## Screening crystals of space group I4/mmm that contain silver for a given density

Among 9 crystals of space group I4/mmm that contain silver, one is sought whose density equals 3.23 g/cm³ within 0.08 g/cm³. Each candidate is calculated in turn with r2SCAN in VASP 6.6.1.

The mean atomic mass of each candidate is already known and is listed in the table below.

```
candidate     mean atomic mass (u)
Li3Ag                           32
Cs2AgAuBr6                     105
SrAg2Si2                        72
KAg2BN2                         49
SrAg2Ge2                        90
SrAg2Sn2                       108
Ag2Sb2TeSe3                    103
La2Ag2Si3O10                    43
Ag2Te                          114
```

Earlier results for crystals of space group I4/mmm that contain silver show that those with a higher mean atomic mass mostly have a higher density. This guides the choice of candidates.

The search begins with Cs2AgAuBr6, and the calculation gives 5.07 g/cm³.

Since the result is above the target, a crystal with a lower mean atomic mass is chosen next. This is KAg2BN2, whose mean atomic mass is 49 u, and its result is 5.38 g/cm³.

Here the rule of thumb fails: KAg2BN2 moves the result away from the target. The mean atomic mass alone cannot predict the outcome, so the search proceeds. Since the result is above the target, a crystal with a lower mean atomic mass is chosen next. This is Li3Ag, whose mean atomic mass is 32 u, and its result is 3.20 g/cm³.

The target is reached with Li3Ag, at 3.20 g/cm³. In total, three runs were needed.